The aim is to find the biaxial strain in the (0001) plane that brings the volume per atom of ZnSe (wurtzite) to 23.20 Å³, to within 0.04 Å³. Calculations use Stillinger-Weber in LAMMPS 22 Jul 2025. We can run at -1.5, -0.75, 0, +0.75 and +1.5 % only.

We start at 0 % and obtain 22.77 Å³. The value so far is too low. Since stretching a crystal usually gives it more volume, the next run uses +0.75 %, which gives 22.97 Å³. Linearly, the last two runs point to about +1.61 %. Running at +1.5 %, the nearest available, yields 23.17 Å³. The target of 23.20 Å³ is thus met within the tolerance after three runs.